Goal: find the biaxial strain in the (0001) plane at which Hf6CoBi2 (P-62m) has a strain normal to the plane of 2.88 % within 0.30 %, using PBE calculations in VASP. Sampling is restricted to -3, -1.5, +1.5 and +3 %, with nothing in between.

The search begins at −1.5 %, with a result of 1.43 %. So far the result is too low. Because a crystal that is stretched in a plane usually gets thinner across it, the search turns to −3 %. The run there gives 3.03 %. The target of 2.88 % is met within the tolerance, and the search is complete after two runs. By interpolation, the setting for exactly 2.88 % is roughly −2.86 %.